In this example we have 15 films that contain tellurium and want to find one whose work function is 4.17 eV, within 0.04 eV. The work function is calculated for one candidate at a time, using PBEsol in GPAW 26.7.0.

Before we start, it helps to look at what earlier calculations tell us. The following table gives the mean nearest-neighbour distance for each candidate.

```json
[
  {"candidate": "FeTe2(010)", "crystal structure": "Pnnm", "film": "9.2 Å", "mean nearest-neighbour distance (Å)": 2.495},
  {"candidate": "Mn3Sn2Te5(110)", "crystal structure": "–", "film": "10 Å, Sn at the surface", "mean nearest-neighbour distance (Å)": 2.770},
  {"candidate": "Ag2Te(001)", "crystal structure": "P2_1/c", "film": "15.2 Å", "mean nearest-neighbour distance (Å)": 2.767},
  {"candidate": "AuGe2SbTe5(11-20)", "crystal structure": "P3m1", "film": "6.4 Å", "mean nearest-neighbour distance (Å)": 2.716},
  {"candidate": "Pb2TeSe(11-20)", "crystal structure": "R-3m", "film": "6.7 Å", "mean nearest-neighbour distance (Å)": 3.014},
  {"candidate": "Al2GaInTe3Se(010)", "crystal structure": "Immm", "film": "14.6 Å", "mean nearest-neighbour distance (Å)": 2.808},
  {"candidate": "Te5Se2(0001)", "crystal structure": "–", "film": "14 Å, Se at the surface", "mean nearest-neighbour distance (Å)": 2.667},
  {"candidate": "LaTe(001)", "crystal structure": "rock salt", "film": "6.4 Å", "mean nearest-neighbour distance (Å)": 3.187},
  {"candidate": "LaSbTe(100)", "crystal structure": "P4/nmm", "film": "10.9 Å", "mean nearest-neighbour distance (Å)": 3.103},
  {"candidate": "Cd2TeSe(100)", "crystal structure": "P4/nmm", "film": "6.2 Å", "mean nearest-neighbour distance (Å)": 2.716},
  {"candidate": "GeBiTe2(11-20)", "crystal structure": "R-3m", "film": "4.1 Å", "mean nearest-neighbour distance (Å)": 2.785},
  {"candidate": "RbMo3Te3(0001)", "crystal structure": "P6_3/m", "film": "6.9 Å", "mean nearest-neighbour distance (Å)": 2.785},
  {"candidate": "RhTe2(10-10)", "crystal structure": "CdI2 type", "film": "16.9 Å", "mean nearest-neighbour distance (Å)": 2.595},
  {"candidate": "Ta2GeTe(010)", "crystal structure": "Imm2", "film": "7.2 Å", "mean nearest-neighbour distance (Å)": 2.624},
  {"candidate": "MnCdTe2(11-20)", "crystal structure": "P-3m1", "film": "6.2 Å", "mean nearest-neighbour distance (Å)": 2.716}
]
```

For films that contain tellurium, earlier results suggest that a larger mean nearest-neighbour distance usually goes together with a smaller work function. This gives us a useful hint about which candidate to try next.

1. A first calculation for RhTe2(10-10) gives 4.63 eV.
2. This is too high, so we next try a crystal with a larger mean nearest-neighbour distance: GeBiTe2(11-20), whose mean nearest-neighbour distance is 2.785 Å. It gives 4.17 eV.

This crystal therefore meets the target of 4.17 eV within the tolerance, and the search stops after two runs.